# Setting the biaxial strain in the (001) plane to reach a chosen volume per atom in VMoSn2Se8 (Pm)

This section looks at the volume per atom of VMoSn2Se8 (Pm). We look for the biaxial strain in the (001) plane where it equals 23.528 Å³, within 0.020 Å³. All runs use rev-vdW-DF2 in VASP. Only the following settings are possible for the runs: -0.8, 0, +0.8 and +1.6 %.

We begin with a run at 0 %. It gives 23.287 Å³.

The result was too low, so the setting had to change. From physics, stretching a crystal usually gives it more volume. This points to +1.6 %, which gave 23.539 Å³. This result is within the tolerance. The search took two runs in total.